We have 9 crystals of three elements and want one whose effective hole mass is 1.0 mₑ, give or take 0.1 mₑ. We calculate the effective hole mass for one candidate after another with vdW-DF-C09 in SIESTA. We take the crystal structures as relaxed beforehand with rev-vdW-DF2, and compute everything here on top of them.

Earlier calculations already give the band gap of each candidate, so we list them here.

| candidate | band gap (eV) |
|---|---|
| WMoO6 (Pmc2_1) | 1.25 |
| Mo4Te7Se (Pm) | 0.66 |
| BSbN2 (Amm2) | 0.93 |
| InBN2 (Amm2) | 1.02 |
| Ge2TeSe (Pmc2_1) | 0.40 |
| SnBi4Te7 (P-3m1) | 0.36 |
| MoTeSe (Cm) | 0.58 |
| Sn2SeS (Pmn2_1) | 0.65 |
| GeBi2Te4 (R3m) | 0.31 |

Here the band gap helps us. For crystals of three elements, earlier results show that a larger band gap mostly means a larger effective hole mass, so we pick candidates accordingly. We begin with GeBi2Te4 and get 0.2 mₑ. The result is below the target, so we go for a larger band gap. With Mo4Te7Se, at 0.66 eV, we get 1.8 mₑ. A straight line through the last two results aims at a band gap near 0.48 eV. So we run Ge2TeSe, whose band gap of 0.40 eV is the closest left, and get 0.3 mₑ. The linear estimate from our last two results points to a band gap of about 0.52 eV. We take MoTeSe, nearest at 0.58 eV, and get 1.5 mₑ. We stop the search at this point. Every result so far, read together with the search rule, points to a band gap from 0.40 eV to 0.58 eV. None of the remaining candidates sits in that interval. Of everything we computed, MoTeSe comes closest with 1.5 mₑ.